Using SIESTA at the LDA level, we searched for the biaxial strain in the (001) plane giving CoSe (P4/nmm) a density of 7.058 g/cm³, within 0.010 g/cm³. Only -2, -1, 0, +1 and +2 % can be used as settings for the runs.

A first calculation at 0 % yields 7.112 g/cm³. Because stretching a crystal usually lowers its density, a result that is too high calls for a move towards +2 %. That run gives 7.019 g/cm³. Linearly, the target should lie near +1.2 %. The closest setting available is +1 %, and it gives 7.060 g/cm³. That is within the tolerance of the target, so the search stops here.